Among 11 crystals that contain tellurium, which has a minimum direct gap of 1.1 eV, within 0.1 eV? To find out, we calculated the minimum direct gap of one candidate at a time with LDA in GPAW. The crystal structures used here had been relaxed beforehand with PBEsol. For all candidates, the mean atomic mass is already known. The values are given in the following table.

```
candidate,mean atomic mass (u)
ZnTe (wurtzite),96.5
Zn3Te2S (I-4m2),80.6
MgHgTeSe (Pmm2),107.9
Cd7HgTe8 (Cm),125.5
MoTeO6 (P4/mbm),39.9
Pb5Te3Se2 (C2/m),157.7
MgPbTeSe (R3m),109.5
KLiCdTe2 (I-4m2),82.7
BeTeO4 (I-4),33.4
MgCd2Te2Se (P3m1),97.2
ZrTeO4 (Cmmm),47.1
```

The choice is guided by earlier results for crystals that contain tellurium: those with a higher mean atomic mass mostly have a smaller minimum direct gap.

Starting with Pb5Te3Se2, we obtain a minimum direct gap of 0.3 eV. Since the result is too low, we moved to a lower mean atomic mass and calculated Cd7HgTe8 (125.5 u), obtaining 0.3 eV. Too low a value calls for a lower mean atomic mass. The next candidate is KLiCdTe2, at 82.7 u, and it gives 1.2 eV. The search is complete: this is the crystal being looked for.